Transverse speed of sound among crystals that contain arsenic

For 11 crystals that contain arsenic, the transverse speed of sound is calculated successively with PBE+D3(BJ) in GPAW until one is found with a value of 3.727 km/s, within 0.050 km/s. Previous calculations have established the mean nearest-neighbour distance of each candidate, and these values are summarized in the table.

```
candidate	structure	mean nearest-neighbour distance (Å)
Ga3As2P	P3m1	2.42
Ga4As3P	P-43m	2.42
Al2AsP	R3m	2.39
PtAs2	Pa-3	2.45
Ga4AsP3	P-43m	2.39
GaAs	zinc blende	2.47
Al2SbAs	P-4m2	2.53
InAs	zinc blende	2.64
Al3AsP2	P3m1	2.38
Al3SbAs2	I-4m2	2.50
Al3AsP2	I-4m2	2.38
```

Among crystals that contain arsenic, previous calculations indicate that a larger mean nearest-neighbour distance generally accompanies a lower transverse speed of sound. The search is directed accordingly.

The first candidate is Al3AsP2 (P3m1), and its transverse speed of sound comes out at 3.955 km/s.

The value lies above the target. The next candidate is therefore Ga3As2P, with a larger mean nearest-neighbour distance of 2.42 Å, and its calculation yields 3.023 km/s.

The value lies below the target. The next candidate is therefore Al2AsP, with a smaller mean nearest-neighbour distance of 2.39 Å, and its calculation yields 3.756 km/s.

Al2AsP meets the target with a value of 3.756 km/s. The search required three runs.